Which of the crystals of three elements reaches the wanted shear modulus?

We calculate the shear modulus of 8 crystals of three elements one by one with SevenNet-l3i5 in SevenNet 0.13.0 until one reaches 62 GPa within 1 GPa. Earlier calculations give the volume per atom for each candidate, as the table lists.

| candidate | structure | volume per atom (Å³) |
|---|---|---|
| CoCu3Sn4 | P-3m1 | 18.6 |
| Cd3SiO | Pm-3m | 19.0 |
| Fe2Sn3Pb | Fmm2 | 20.1 |
| CsGaS2 | C2/c | 33.1 |
| TiCoIr | Imma | 14.1 |
| CuAg2Mo2 | I4mm | 15.4 |
| SrHfI2 | P-3m1 | 29.5 |
| MgZn7Se8 | Pm | 24.1 |

The search relies on earlier results for crystals of three elements, in which a larger volume per atom mostly comes with a lower shear modulus.

Our first calculation, for Fe2Sn3Pb, yields a shear modulus of 19 GPa.

The result is too low, so we move to a crystal with a smaller volume per atom: TiCoIr, with 14.1 Å³. It gives 62 GPa.

With this result the crystal matches 62 GPa, and the search stops after two runs.